For Sn (I4_1/amd), we searched for the biaxial strain in the (001) plane that brings the Fermi velocity to 12.55 ×10⁵ m/s, allowing a deviation of 0.02 ×10⁵ m/s, using LDA as implemented in Elk. All structures were taken from an earlier relaxation with PBEsol. Runs are available at 0, +1.5, +3 and +4.5 % and at no other settings.

The first run, at 0 %, gives 12.73 ×10⁵ m/s. Because the first run was already at a limit of the range and came out too high, the remaining choices all fall on one side. +3 % was next in line and produced 12.55 ×10⁵ m/s. At +3 % we obtain 12.55 ×10⁵ m/s, close enough to 12.55 ×10⁵ m/s, and the search ends after two runs.